Question: which of 9 crystals that contain titanium has a density of 7.388 g/cm³, within 0.300 g/cm³? The density is calculated with MACE-MPA-0 in MACE, one candidate at a time. The mean atomic mass of each candidate is already known:

| candidate | mean atomic mass (u) |
|---|---|
| TiW4 (C2/m) | 156.6 |
| PbTiO3 (cubic perovskite) | 60.6 |
| LaTiSO6 (P312) | 35.0 |
| HfTiGe2O6 (Fm-3m) | 46.8 |
| TiRu2W (P4/mmm) | 108.5 |
| ZrHfTi2O8 (C2) | 41.1 |
| SrCaTiSnO6 (Pmmm) | 39.0 |
| TiNb2C3 (Immm) | 45.0 |
| Ca2TiSnO6 (R3m) | 34.3 |

Among crystals that contain titanium, those with a higher mean atomic mass mostly have a higher density. The search uses this.

SrCaTiSnO6 is calculated first. It gives 5.066 g/cm³. Too low. Next is a crystal with a higher mean atomic mass, HfTiGe2O6 at 46.8 u. Result: 6.080 g/cm³. A straight line through the last two results puts the target at a mean atomic mass of about 56.9 u. Of the candidates left, PbTiO3 comes nearest, with 60.6 u. It gives 8.012 g/cm³. No match found. Going by the results so far and the search rule, the wanted crystal should have a mean atomic mass from 46.8 u to 60.6 u. No untried candidate has a mean atomic mass in this range. The closest result was 8.012 g/cm³, for PbTiO3.